In this section, the biaxial strain in the (001) plane was sought at which the strain normal to the plane of Al4NiCu2Pt (Pmmm) reached 3.6 % to within 0.3 %. The runs were made with PBEsol in VASP. Calculations could be performed at -2, -1, +1 and +2 %, and at these settings alone.

The value obtained in the first run, at +2 %, was −2.7 %. The value obtained so far was too low. Since a crystal that is stretched in a plane usually gets thinner across it, the next run used −1 %, which gave 1.5 %. By a linear estimate through the last two points, the target lay at about −2.5 %. At −2 %, the nearest setting that could be used, the result was 3.6 %. It fell within the tolerance, so the search stopped at this point.